Goal: a density of 0.48 g/cm³ (within 0.01 g/cm³) for Li (diamond), reached by changing the pressure. Calculations were done with PBEsol in the unnamed plane-wave code. Only the settings -1, 0, 0.3, 0.7, 1.5, 3, 5, 7.5 and 10 GPa were available for the runs.

The first run, at 3 GPa, gave 0.63 g/cm³. Because pressure raises the density and the last result was too high, the next setting followed directly: 1.5 GPa. Its run gave 0.56 g/cm³. From a linear estimate through the last two runs, the target lay at about -0.21 GPa. We ran the nearest available setting, 0 GPa, and got 0.45 g/cm³. Following a straight line through the last two points, the target should be reached near 0.41 GPa. We used 0.3 GPa, the nearest available setting, and obtained 0.48 g/cm³. It lay within the tolerance, and the search stopped there.